Finding the biaxial strain in the (111) plane that gives ZrPdSn (half-Heusler) a target density

Which biaxial strain in the (111) plane brings the density of ZrPdSn (half-Heusler) to 7.977 g/cm³, within 0.020 g/cm³? The answer is sought with PBE in the unnamed code. Calculations are available only at the following settings: -1.5, -0.75, 0, +0.75 and +1.5 %.

The first run, at 0 %, gives 8.050 g/cm³. So far the result is too high. It is known that stretching a crystal usually lowers its density. The search therefore continues with +1.5 % and obtains 7.901 g/cm³.

Drawing a straight line through the last two results puts the target near +0.73 %. At the nearest setting, +0.75 %, the result is 7.975 g/cm³. With this value inside the tolerance, no further runs are needed.